**Share of Ta replaced by Nb needed for a given lattice parameter a of TaGaO4 (P2/c)**

For TaGaO4 (P2/c), the share of Ta replaced by Nb is adjusted until the lattice parameter a comes to 4.616 Å, within 0.001 Å. The lattice parameter a is calculated with r2SCAN in VASP 6.6.1. Runs are available only at 0, 25, 50, 75 and 100 %.

The first run, at 0 %, gives 4.602 Å. The starting setting was the most extreme one available. Its value fell short of the target. Settings on the far side do not exist, so the search moved the other way. With 50 %, the value is 4.609 Å.

The last two runs, joined by a straight line, point to about 100 %. The next run is at 100 %, the nearest setting. It gives 4.616 Å. The target of 4.616 Å is reached within the tolerance. The search ends here after three runs.

The table below lists all runs described above, in the order in which they were made.

```
share replaced (%)  a (Å)
0                   4.602
50                  4.609
100                 4.616
```